The task: among 12 crystals of space group P3m1, find one with a maximum zone-centre phonon frequency without LO shift of 205.19 cm⁻¹, within 20.00 cm⁻¹. Each candidate is calculated in turn with AM05 in SIESTA.

Earlier calculations give the mean nearest-neighbour distance of each candidate. The table lists them.

| candidate | mean nearest-neighbour distance (Å) |
|---|---|
| Li3LaBiP | 2.7275 |
| Pb2TeSe | 3.0253 |
| TiHgN2 | 1.9544 |
| MgSiP2 | 2.2889 |
| InBN2 | 1.7139 |
| GaIn2Sb3 | 2.7558 |
| Li3LaAsP | 2.6582 |
| MgSiAs2 | 2.3958 |
| CuAgCl2 | 2.3760 |
| Zn3SnO4 | 2.0188 |
| Zn2HgS3 | 2.3772 |
| MgSiSb2 | 2.6259 |

Earlier results for crystals of space group P3m1 show a trend. Those with a larger mean nearest-neighbour distance mostly have a lower maximum zone-centre phonon frequency without LO shift. This guides the choice.

For TiHgN2, the first candidate, the calculation gives 824.26 cm⁻¹.

Above target, so the search turns to a larger mean nearest-neighbour distance. GaIn2Sb3 has 2.7558 Å and gives 207.60 cm⁻¹.

The result matches 205.19 cm⁻¹ within the tolerance. The search among the crystals stops here.